In this example we have 12 films with (110) faces and want to find one whose electron affinity is 3.757 eV, within 0.100 eV. The electron affinity is calculated for one candidate at a time, using HSE06@PBE in GPAW. For these calculations we started from crystal structures that had been relaxed with r2SCAN.

We can draw on earlier calculations here, since they give the band gap of every candidate. The table that follows summarizes them.

```json
[
  {"candidate": "BeSe(110)", "crystal structure": "zinc blende", "film": "9.2 Å", "band gap (eV)": 3.1},
  {"candidate": "ZnTe(110)", "crystal structure": "zinc blende", "film": "8.7 Å", "band gap (eV)": 2.6},
  {"candidate": "MgGeP2(110)", "crystal structure": "I-42d", "film": "4.1 Å", "band gap (eV)": 2.1},
  {"candidate": "SrCaOsH6(110)", "crystal structure": "F-43m", "film": "5.2 Å", "band gap (eV)": 3.2},
  {"candidate": "Rb2SiF6(110)", "crystal structure": "Fm-3m", "film": "11.9 Å", "band gap (eV)": 8.7},
  {"candidate": "Li4HN(110)", "crystal structure": "I4_1/a", "film": "3.4 Å", "band gap (eV)": 2.3},
  {"candidate": "AlSb(110)", "crystal structure": "–", "film": "9 Å, Sb at the surface", "band gap (eV)": 1.4},
  {"candidate": "Ba2YNbO6(110)", "crystal structure": "Fm-3m", "film": "5.9 Å", "band gap (eV)": 3.7},
  {"candidate": "HfO2(110)", "crystal structure": "I4_1/amd", "film": "4.2 Å", "band gap (eV)": 4.5},
  {"candidate": "BaWO4(110)", "crystal structure": "I4_1/amd", "film": "8.5 Å", "band gap (eV)": 6.1},
  {"candidate": "YAuSn(110)", "crystal structure": "half-Heusler", "film": "4.7 Å", "band gap (eV)": 0.6},
  {"candidate": "Cs2IBr(110)", "crystal structure": "P4/mmm", "film": "12.4 Å", "band gap (eV)": 4.6}
]
```

To choose among the candidates, we rely on earlier results for films with (110) faces. In those, a larger band gap has mostly been accompanied by a smaller electron affinity.

Our first choice is BaWO4(110). Its electron affinity turns out to be 2.167 eV. Since the result is too low, the next candidate should have a smaller band gap. ZnTe(110), at 2.6 eV, gives 3.074 eV. That falls short of the target, so we move to a smaller band gap and calculate AlSb(110) (1.4 eV). The result is 3.813 eV. This result, 3.813 eV for AlSb(110), is close enough to 3.757 eV, so the search is complete after three runs.